The question is at which biaxial strain in its plane the mean nearest-neighbour distance of Sn3Se5S (single layer) reaches 2.6915 Å, within 0.0010 Å. This is answered by calculations with SevenNet-l3i5 in SevenNet. Apart from 0, +1, +2 and +3 %, no settings are accessible to the runs.

A first calculation was made at +3 %, giving 2.7095 Å. The value so far is too high. Since stretching a crystal usually moves its atoms apart, the next run uses +2 %, which gives 2.7002 Å.

From a straight line through the two most recent results, the target should be met near +1.1 %. The run was made at +1 %, the nearest possible setting, giving 2.6913 Å. That lies within the tolerance, and no further runs were needed.